The task is to find, among 11 crystals of four elements, a crystal whose formation energy is −2.820 eV/atom, within 0.100 eV/atom. Each candidate is calculated in turn with PBE as implemented in VASP 6.6.1. The table below lists the known mean atomic mass of every candidate.

```
candidate    structure  mean atomic mass (u)
La2HfS2N2        P-6m2                    78
Hf2TiVO8            Cm                    49
Hg3PbTe2Se2        R3m                   153
LaTi2BiO6       P4/mmm                    54
TiCo6Si3Pb3       P3m1                    85
CdCu2SiTe4       I-42m                    97
Mg3GaAu3Sb         R3m                   107
Sr2MnHgO4       P4/mmm                    62
BaRu2PbO6       P4/mmm                    64
Mn2Co5RhB2      P4/mbm                    53
ScAl2GaO6           Cm                    26
```

Among crystals of four elements, a higher mean atomic mass has mostly gone together with a higher formation energy in earlier results, and the choice of candidates is guided by this. The search begins with TiCo6Si3Pb3. Its formation energy is 0.068 eV/atom. The result lies above the target. Moving to a lower mean atomic mass, we calculate ScAl2GaO6 (mean atomic mass 26 u) and find −2.767 eV/atom. This crystal matches the target of −2.820 eV/atom within the tolerance and is the one that was looked for.